Among 8 crystals that contain titanium, a crystal with a density of states near the Fermi level of 0.7 states/eV per atom, to within 0.1 states/eV per atom, was sought. Candidates were calculated one after another with PBEsol, using SIESTA. Earlier calculations had already provided the mean nearest-neighbour distance for each candidate, as shown below.

| candidate | structure | mean nearest-neighbour distance (Å) |
|---|---|---|
| TiZn2Ni | Heusler | 2.56 |
| Ti5CN4 | R-3m | 2.11 |
| Ti4C3N | Pm-3m | 2.14 |
| TiPdSi2 | Pmc2_1 | 2.45 |
| TiTaAl2 | P4/mmm | 2.81 |
| Ti2ZnNi | P4/mmm | 2.60 |
| TiP | P6_3/mmc | 2.44 |
| TiTa3WC5 | Imm2 | 2.19 |

Among crystals that contain titanium, a larger mean nearest-neighbour distance had been found mostly to go with a higher density of states near the Fermi level in earlier results. The search made use of this trend.

For Ti4C3N, the first candidate, the calculated density of states near the Fermi level was 0.2 states/eV per atom. As the value fell short of the target, the next candidate was TiZn2Ni, whose mean nearest-neighbour distance was larger at 2.56 Å. The result was 0.5 states/eV per atom. To raise the result, a candidate with a larger mean nearest-neighbour distance was selected, namely TiTaAl2 (2.81 Å). It gave 0.7 states/eV per atom. This crystal matched the target of 0.7 states/eV per atom, and the search ended after three runs.